Search among crystals of three elements for a target longitudinal speed of sound

The task is to find which of 10 crystals of three elements has a longitudinal speed of sound of 7.293 km/s, within 0.200 km/s. The longitudinal speed of sound is calculated for one candidate at a time with SevenNet-l3i5+D3(BJ) in SevenNet 0.13.0. Values of volume per atom for each candidate, from earlier calculations, are listed below.

```json
[
  {"candidate": "CaMg4O5 (Immm)", "volume per atom (Å³)": 10.264},
  {"candidate": "Cs3CdCl5 (I4/mcm)", "volume per atom (Å³)": 35.721},
  {"candidate": "GaAlAs2 (P3m1)", "volume per atom (Å³)": 22.864},
  {"candidate": "Li8GeO6 (R-3)", "volume per atom (Å³)": 7.955},
  {"candidate": "ZrHfO4 (Pmmn)", "volume per atom (Å³)": 11.267},
  {"candidate": "Mg2CdO3 (P2_1/m)", "volume per atom (Å³)": 10.673},
  {"candidate": "Zr2GeO6 (P-3m1)", "volume per atom (Å³)": 10.591},
  {"candidate": "LuYO3 (P3m1)", "volume per atom (Å³)": 13.042},
  {"candidate": "CdPdO3 (Cc)", "volume per atom (Å³)": 13.586},
  {"candidate": "SnSiO4 (C2)", "volume per atom (Å³)": 17.354}
]
```

Among crystals of three elements, a larger volume per atom has mostly been found together with a lower longitudinal speed of sound in earlier results. This trend is used to select candidates.

The first candidate is ZrHfO4. Its longitudinal speed of sound comes out as 5.566 km/s.

The result falls short of the target. The next candidate has a smaller volume per atom: Li8GeO6 (7.955 Å³), which gives 7.854 km/s.

Fitting a straight line to the last two points, the target corresponds to a volume per atom near 8.767 Å³. CaMg4O5, at 10.264 Å³, is the nearest candidate left and yields 8.806 km/s.

For CaMg4O5, the value shifted in the wrong direction. The volume per atom therefore does not determine the result alone, and further candidates are needed. Since the value is above the target, Mg2CdO3 is chosen next for its larger volume per atom of 10.673 Å³. It yields 6.838 km/s.

Below target. Next is Zr2GeO6, with a smaller volume per atom (10.591 Å³). Result: 7.306 km/s.

This is the required crystal. The search is complete after five runs.